The question is which of 9 crystals of space group I-4 has a formation energy of -0.6617 eV/atom, within 0.0200 eV/atom. The formation energy is calculated with vdW-DF-C09 in SIESTA, one candidate at a time.

The table below lists the candidates together with their volume per atom, taken from earlier calculations.

```
candidate   volume per atom (Å³)
LiIn2AgTe4                33.400
Ca2TiGeN4                 13.626
GaIn4As5                  27.672
AlPSe4                    25.369
GaInTe5                   32.150
LiH2N                      7.803
GaIn4N5                   14.963
GaIn4Sb5                  34.039
AlGaSe5                   24.153
```

Earlier results for crystals of space group I-4 show that those with a larger volume per atom mostly have a higher formation energy, and this trend guided the choice.

1. The initial candidate, GaIn4N5, has a calculated formation energy of -0.2834 eV/atom.
2. The result lies above the target, and the search moves to a smaller volume per atom. For LiH2N (7.803 Å³) the calculation yields -0.6710 eV/atom.

Its result meets the target of -0.6617 eV/atom within the tolerance, which identifies it as the crystal sought.